At which biaxial strain in the (001) plane does the volume per atom of YAl2 (cubic Laves) reach 20.437 Å³, within 0.030 Å³? Runs with PBE in GPAW answer this. The choice is limited to -1, -0.5, 0, +0.5 and +1 %, since calculations are possible at these settings and at no others.

The search begins at 0 %, with a result of 20.332 Å³.

It is known that stretching a crystal usually gives it more volume. Because the current value is too low, the next run used +1 % and obtained 20.662 Å³.

Drawing a straight line through the last two results puts the target near +0.32 %. The run at +0.5 %, the nearest setting, gives 20.497 Å³.

Between the adjacent settings 0 % and +0.5 % the result crosses 20.437 Å³, but neither lands within the tolerance, so no available setting fits. The nearest result is 20.497 Å³, from +0.5 %. A straight line through both results meets the target at roughly +0.32 %.